At what share of Pt replaced by Ag does the linear thermal expansion coefficient at 300 K of Pt (fcc) reach 14.76 ×10⁻⁶/K, within 0.70 ×10⁻⁶/K? Calculations with PBEsol in VASP answer this. Only a limited set of settings is available. It consists of 0, 25, 50, 75 and 100 %.

The first run, at 25 %, gives 9.35 ×10⁻⁶/K. That is too low. One run does not show which way to go. So a second run follows at 50 %. It gives 11.71 ×10⁻⁶/K. A straight line through the last two runs reaches the target near 82 %. The closest available setting is 75 %. It gives 13.29 ×10⁻⁶/K. The linear estimate from the last two runs is 98 %. Nearest to that is 100 %, which gives 16.66 ×10⁻⁶/K. Between 75 % and 100 % lies the target, 14.76 ×10⁻⁶/K. These two settings are neighbours. Yet neither result is within the tolerance. The nearer one is 75 %, giving 13.29 ×10⁻⁶/K. Drawing a straight line between them, the target is reached at about 86 %.